This section looks for a maximum zone-centre phonon frequency without LO shift of 247 cm⁻¹, within 20 cm⁻¹, among 11 crystals of space group Pmm2. We compute the maximum zone-centre phonon frequency without LO shift of each candidate separately, with PBE in Quantum ESPRESSO.

The following table lists the volume per atom of the candidates. All values come from earlier calculations.

```
candidate    volume per atom (Å³)
WMoSiC                       13.0
Al3BAs2P2                    19.7
Al2InP3                      22.6
MgZnSeS                      23.3
GaInAsP                      25.0
Zn2Cd2TeSe3                  28.1
BaPbPI                       48.6
BC2N                          5.9
InBAsP                       19.4
MgZn3Te4                     30.7
CaTi2PbO6                    13.6
```

Earlier work on crystals of space group Pmm2 shows a trend. A larger volume per atom mostly comes with a lower maximum zone-centre phonon frequency without LO shift. The next candidate is chosen with this in mind.

We start with Al2InP3. The calculated maximum zone-centre phonon frequency without LO shift is 434 cm⁻¹. The value exceeds the target. A larger volume per atom is called for. MgZn3Te4 has 30.7 Å³ and gives 261 cm⁻¹. This is the crystal that was sought.